The density of crystals that contain arsenic: locating a match

Which of 12 crystals that contain arsenic has a density of 5.245 g/cm³, within 0.070 g/cm³? We calculate the density one candidate at a time with PBE in the unnamed plane-wave code.

The mean atomic mass is known beforehand for every candidate, as the table shows.

| candidate | structure | mean atomic mass (u) |
|---|---|---|
| In3As | Cu3Au type | 105 |
| IrAs7 | P6/mmm | 90 |
| As2I | R-3m | 92 |
| B2As3 | Cmc2_1 | 49 |
| In6As | P4/nmm | 109 |
| AlIn3As4 | I-42m | 84 |
| Mg2As | I4/mmm | 41 |
| GaAs3 | P-31m | 74 |
| GaAs4 | Pm-3m | 74 |
| GaAs | wurtzite | 72 |
| Ga3InAs4 | P-4m2 | 78 |
| In3Sb2As | P3m1 | 110 |

We let earlier results guide the choice: for crystals that contain arsenic, the density is mostly higher where the mean atomic mass is higher.

The first candidate is GaAs4, and its density comes out as 4.923 g/cm³. That is too low, so we take a crystal with a higher mean atomic mass: Ga3InAs4, with 78 u. It gives 5.153 g/cm³. The value lies below the target, so the next candidate has a higher mean atomic mass: AlIn3As4 at 84 u, giving 5.001 g/cm³. With AlIn3As4, the value moves the wrong way, which shows that the mean atomic mass is not the only factor. We keep searching. We need a higher mean atomic mass and take IrAs7, with 90 u. It returns 4.736 g/cm³. Contrary to the rule, IrAs7 lands further from the target, so other factors besides the mean atomic mass matter. We continue. We need a higher mean atomic mass and take In3As, with 105 u. It returns 6.727 g/cm³. A linear estimate from the last two results suggests a mean atomic mass of roughly 94 u. The closest remaining candidate is As2I (92 u), which yields 5.216 g/cm³. That matches the target 5.245 g/cm³ within the tolerance, and the search stops at this crystal after six runs.